**Finding the biaxial strain in its plane for a target mean nearest-neighbour distance in NbCrTe4 (single layer)**

Target: a mean nearest-neighbour distance of 2.7382 Å ± 0.0010 Å for NbCrTe4 (single layer), by adjusting the biaxial strain in its plane. Calculations: MACE-MPA-0, MACE. Settings available for runs: 0, +1, +2 and +4 %. Intermediate values are not covered.

We start at +4 % and obtain 2.7656 Å. The current result is too high, and stretching a crystal usually moves its atoms apart. The search therefore moves to +2 % and obtains 2.7520 Å. A linear estimate from the last two points puts the target near 0.0 %. We run at 0 %, the closest setting, and get 2.7387 Å. This meets the target of 2.7382 Å within tolerance, and the search ends after three runs in total.